Search among crystals that contain selenium for a target density

This search looks among 15 crystals that contain selenium for a density of 6.265 g/cm³, within 0.100 g/cm³, calculating one candidate at a time with PBE in GPAW 26.7.0. For every candidate, the mean atomic mass is known in advance:

```
candidate,structure,mean atomic mass (u)
Pb2TeSe,P3m1,155.2
CsBiTeSe,Pmm2,137.1
LiSbSeS,Pm,59.9
LiInSe2,Pna2_1,69.9
CuBiTeSe,Pmc2_1,119.8
Ga2Tl2SeS3,Pm,90.4
TaSe4,P4/mcc,99.4
SnSe,zinc blende,98.8
Zn2AlCuSe4,I-42m,67.1
Cu2SnPbSe4,I-4,96.1
TaGaSe4,Cmmm,94.4
MgMnSeS,Pmm2,47.6
Zn3Te2Se,P6_3mc,88.4
ZnCdTeSe,P3m1,96.1
MgZnSe2,Cmmm,61.9
```

For crystals that contain selenium, earlier results indicate that the density is mostly higher where the mean atomic mass is higher, which informs the choice of candidate. Starting with SnSe, the density comes out as 4.242 g/cm³. Too low. Next comes Pb2TeSe, whose mean atomic mass is higher at 155.2 u, and it gives 6.307 g/cm³. That value lies within the tolerance, and the search among crystals ends here after two runs.